## Reaching a wanted minimum direct gap in Al3InAs2P2 (R3m) by adjusting the pressure

Our aim is to find the pressure at which Al3InAs2P2 (R3m) has a minimum direct gap of 1.799 eV, within 0.010 eV. To this end we carry out a series of PBEsol calculations in VASP 6.6.1. We should keep in mind that runs are possible only at 0, 1, 2 and 4 GPa.

The first run, at 0 GPa, gives 1.648 eV. A value that is too low at an end of the range tells us which way to go, since settings exist on one side only. The next step is 2 GPa, and this run gives 1.802 eV. The run at 2 GPa gives 1.802 eV, which meets the target, so we stop here after two runs. Between the runs, interpolation puts the point of exactly 1.799 eV near 1.96 GPa.